Volume per atom and the pressure of Pt (Pm-3m)

Calculations with revPBE in VASP 6.6.1 show at which volume per atom the pressure of Pt (Pm-3m) comes to 18 GPa, within 1 GPa. Only the settings 16.885, 17.62, 18.354 and 19.088 Å³ are available for runs.

At 18.354 Å³, the first run yields 0 GPa.

A value that is too low calls for a change of setting. Since a smaller volume means a higher pressure, the change went toward 16.885 Å³. This gave 17 GPa.

This is close enough to the target of 18 GPa. The search stops here.